This section searches for the biaxial strain in the (001) plane that gives W2MoO9 (Cmmm) a density of 5.554 g/cm³, with a tolerance of 0.020 g/cm³. All runs use PET-MAD-S 1.6, as implemented in UPET 0.3.1. The available settings are limited to -2, -1, 0, +1 and +2 %.

At 0 %, the first run yields 5.644 g/cm³.

The value so far is too high. Since stretching a crystal usually lowers its density, the next setting is +1 %, which gives 5.540 g/cm³. With this result inside the tolerance, the search is complete after two runs.